**Strain normal to the plane of CaMgSi2O6 (C2/c) as a function of biaxial strain in the (001) plane**

At which biaxial strain in the (001) plane does the strain normal to the plane of CaMgSi2O6 (C2/c) reach −0.4 %, within 0.1 %? We answer this with calculations using MACE-MPA-0+D3(BJ) in MACE. For this question, the set of allowed settings is fixed: -2, -1, +1 and +2 %.

The first run, at +2 %, gives −0.8 %. The next run uses −1 % and gives 0.5 %. This choice follows from two facts: the value so far is too low, and a crystal that is stretched in a plane usually gets thinner across it. The linear estimate from the last two runs is about +1.1 %. At +1 %, the nearest available setting, the result is −0.4 %. No further runs are needed, because this value is within the tolerance. In total, the search took three runs.